### Selection from crystals of two elements for a given mean nearest-neighbour distance

12 crystals of two elements are candidates. Target mean nearest-neighbour distance: 2.41 Å, within 0.03 Å. Each is calculated in turn with r2SCAN in VASP 6.6.1. Mean atomic mass is known for all candidates and listed here:

```
candidate    structure  mean atomic mass (u)
NiPd3             C2/c                  94.5
NbAl3       Cu3Au type                  43.5
Ti3Ag            Pm-3n                  62.9
Si5Ge11             Pm                  58.7
GdN        zinc blende                  85.6
TiN        zinc blende                  30.9
SiO2            P3_221                  20.0
Cd2Bi           P6/mmm                 144.6
Mg2Pt           P6_222                  81.2
SbO2          fluorite                  51.3
ZrNi         CsCl type                  75.0
GaHg              Aem2                 135.2
```

Earlier results for crystals of two elements show that those with a higher mean atomic mass mostly have a larger mean nearest-neighbour distance. This guides the choice.

1. TiN first: 1.98 Å.
2. The value lies below the target, and a candidate with a higher mean atomic mass is taken: ZrNi (75.0 u), which gives 2.76 Å.
3. The last two results, joined by a straight line, reach the target at a mean atomic mass of approximately 55.2 u. The next candidate is therefore Si5Ge11 (58.7 u), giving 2.40 Å.

This crystal lies within tolerance of the target, and the search is complete.